At what share of N replaced by Si does the lattice parameter a of AlIn2N3 (Cm) come to 17.92 Å, give or take 0.06 Å? This search answers the question with PET-OMat-S+D3(BJ) calculations run in UPET 0.3.1. Runs are available at 0, 4.17, 8.33 and 16.67 % and at no other settings.

The search opens with a run at 16.67 %, which gives 18.62 Å.

With the first run at a limit of the range and its value too high, the remaining choices all lie on one side. The run at 4.17 % yields 17.81 Å.

The target is bracketed by the runs at 4.17 % and 16.67 %. A run at 8.33 %, in between, gives 18.12 Å.

Since 4.17 % and 8.33 % are neighbours among the available settings and the target of 17.92 Å lies between their results, there is nothing further to try. Neither result is within the tolerance. The nearer one belongs to 4.17 %, at 17.81 Å. Interpolating linearly between them, the target would be met at roughly 5.6 %.